## Target median optical transition energy for W3MoO12 (I4mm): a search over strain along [100] under uniaxial stress

Question: what strain along [100] under uniaxial stress gives W3MoO12 (I4mm) a median optical transition energy of 5.121 eV, within 0.030 eV? The runs below use r2SCAN as implemented in VASP 6.6.1. Available settings: -2.4, -1.2, 0, +1.2 and +2.4 %. Calculations at other settings are not possible.

I start at +2.4 % and obtain 4.535 eV. My first run used the setting at one end of the range, and its result came out too low. That leaves only settings on one side, so I ran +1.2 % next, which gives 4.692 eV. Drawing a straight line through the last two results puts the target near −2.1 %. At −2.4 %, the nearest setting, I obtain 5.102 eV. That is within the tolerance, so the search ends here.